**The effective hole mass of crystals of four elements and the search for a given value**

I searched 12 crystals of four elements for an effective hole mass of 1.82 mₑ, allowing 0.06 mₑ. The calculations were made with mBJ in VASP, one candidate after another. The crystal structures had been relaxed beforehand with PBE. The following table gives the minimum direct gap of the candidates, taken from earlier calculations.

```
candidate           minimum direct gap (eV)
SiGe3Sn4N8 (P1)                        2.11
Al2Ga3As3P2 (Imm2)                     2.18
LiMg6GaO8 (P4/mmm)                     4.62
Al2GaIn2N5 (Cm)                        2.05
AlGa4InN6 (P3m1)                       1.95
CsGaTeSe (Fmmm)                        2.56
Cd4Hg2Se5S (P3m1)                      0.92
MgZr2ZnO6 (R3)                         5.37
HfCd2SnO6 (R3)                         3.34
ZrTiPb2O6 (Cm)                         3.34
Mg2GeSnN4 (Pc)                         2.95
Zr2HfGeO8 (Pmm2)                       2.24
```

The search was guided by a trend seen in earlier results for crystals of four elements, namely that a larger minimum direct gap mostly comes with a larger effective hole mass.

The search began with Mg2GeSnN4, which gave 0.78 mₑ. That is too low, so I took a crystal with a larger minimum direct gap next: LiMg6GaO8, with a minimum direct gap of 4.62 eV. It gave 1.81 mₑ. This is the crystal I was looking for, so the search ends here.